Tuning the strain normal to the plane of CoN (zinc blende) by varying the biaxial strain in the (110) plane

Runs with r2SCAN in VASP are to find the biaxial strain in the (110) plane at which the strain normal to the plane of CoN (zinc blende) is 1.35 %, within 0.30 %. The settings are limited to -2, -1, +1 and +2 %.

First run at −2 %: 2.82 %. A crystal that is stretched in a plane usually gets thinner across it. With the value too high, this points to +1 %, which gives −1.30 %. The last two points, joined by a straight line, give about −0.9 %. Closest available is −1 %, giving 1.39 %. That meets the target of 1.35 % within tolerance after three runs. Search complete.